Calculations with GLLB-SC in GPAW were made, one candidate at a time, to find which of 12 crystals of three elements reached an effective electron mass of 1.18 mₑ, within 0.03 mₑ. These calculations were based on structures that had earlier been relaxed with LDA. Earlier calculations had provided the minimum direct gap for every candidate. These values are given in the following table.

```
candidate	minimum direct gap (eV)
Zn5CdTe6 (C222)	1.0
Ga3AlN4 (P3m1)	4.0
MgZnSe2 (P6_3mc)	3.1
Cs2HfF6 (P-3m1)	12.1
MgHgS2 (R3m)	1.9
HfPtGe (half-Heusler)	1.9
CdSnO3 (R-3)	3.2
BaTiO3 (P4mm)	4.0
BaTiO3 (cubic perovskite)	3.9
Si2CO6 (C2)	10.5
SrTiO3 (P4mm)	4.3
Ca4P2O (I4/mmm)	3.0
```

Among crystals of three elements, earlier results had shown that a larger minimum direct gap was mostly accompanied by a larger effective electron mass. I used this to choose the next candidate.

Starting with Ga3AlN4, the effective electron mass was found to be 0.24 mₑ.

The result was too low. A candidate with a larger minimum direct gap was therefore chosen, Cs2HfF6 at 12.1 eV, and it gave 1.20 mₑ.

This was the crystal that had been sought, and the search ended there.